The target is an in-plane stress of 9.4 GPa for Zr4Cr2C3N3 (P4mm), within 1.0 GPa. The setting to vary is the biaxial strain in the (001) plane. Each run uses PBE in VASP 6.6.1. The available settings are -2, -1, +1 and +2 %. No others can be used.

At +1 %, the first run yields 4.3 GPa. The value so far is too low. We know that more stretching needs more tensile stress. The next setting is therefore +2 %. It gives 8.9 GPa. The target of 9.4 GPa is met within the tolerance. The search stops here.